At which pressure does the band gap of CsPbI2Br (P4/mmm) reach 0.35 eV, within 0.03 eV? This was determined by LDA calculations in VASP 6.6.1. Only the following settings can be computed: 0, 1, 2 and 4 GPa.

The first run, at 2 GPa, gives 0.64 eV. A second run at 0 GPa is needed to find the direction, since the value so far is too high. It returns 0.97 eV. A linear estimate from the last two results places the target near 3.8 GPa, so the next run is made at 4 GPa, yielding 0.37 eV. The tolerance is satisfied with this run, which concludes the search after three runs.